Transverse speed of sound as a selection criterion for crystals of space group R3m that contain arsenic

Which of 10 crystals of space group R3m that contain arsenic has a transverse speed of sound of 2.250 km/s, within 0.040 km/s? The transverse speed of sound is calculated for one candidate at a time with SevenNet-l3i5 in SevenNet.

The known mean atomic masses of the candidates are as follows.

| candidate | mean atomic mass (u) |
|---|---|
| Al2SbAs | 62.7 |
| GaIn3As2N2 | 74.0 |
| AlGa2In2As5 | 77.1 |
| TiCrAsC | 46.7 |
| In5As4P | 90.5 |
| Al3InSb3As | 79.5 |
| Al4Sb2AsP | 57.2 |
| Al5SbAs3P | 51.2 |
| Ga2In3Sb3As2 | 99.9 |
| Ga5SbAs3P | 72.6 |

Earlier results for crystals of space group R3m that contain arsenic show that those with a higher mean atomic mass mostly have a lower transverse speed of sound. This guides the choice of candidate.

1. Al5SbAs3P is taken first. Its transverse speed of sound is 2.908 km/s.
2. With the result above the target, AlGa2In2As5 follows, having a mean atomic mass of 77.1 u, which is higher. Its result is 2.339 km/s.
3. From the last two results, a linear estimate suggests a mean atomic mass of about 81.2 u. The remaining candidate nearest to this is Al3InSb3As (79.5 u), giving 1.968 km/s.

Outcome: no match found. The results gathered, taken together with the rule that steered the search, place the mean atomic mass of the wanted crystal between 77.1 u and 79.5 u. No remaining candidate has a mean atomic mass in that interval. Closest result: AlGa2In2As5, with 2.339 km/s.